# Which strain along [001] under uniaxial stress yields the wanted effective hole mass for Nb2O5 (Cmmm)

Runs with r2SCAN in the unnamed plane-wave code search for the strain along [001] under uniaxial stress that brings the effective hole mass of Nb2O5 (Cmmm) to 2.106 mₑ, within 0.008 mₑ. Runs are possible only at -1, 0, +1 and +2 %.

Starting at 0 % yields 2.014 mₑ. Too low so far. With a single point the direction is unknown, so +2 % is tried next, giving 2.110 mₑ.

Here the search ends, since the result is within the tolerance. Interpolation between the runs puts exactly 2.106 mₑ at roughly +1.92 %.